The search determines the biaxial strain in the (010) plane at which the mean nearest-neighbour distance of Si7Ge3 (R3m) reaches 2.3478 Å to within 0.0020 Å, using PBEsol calculations in GPAW. The computed data cover only the settings -1.6, -0.8, 0, +0.8 and +1.6 %.

At 0 % the result is 2.3740 Å.

With the current value too high, the search moves to −1.6 %, because stretching a crystal usually moves its atoms apart. This setting gives 2.3474 Å.

The result matches the target of 2.3478 Å within the tolerance, so the search ends after two runs.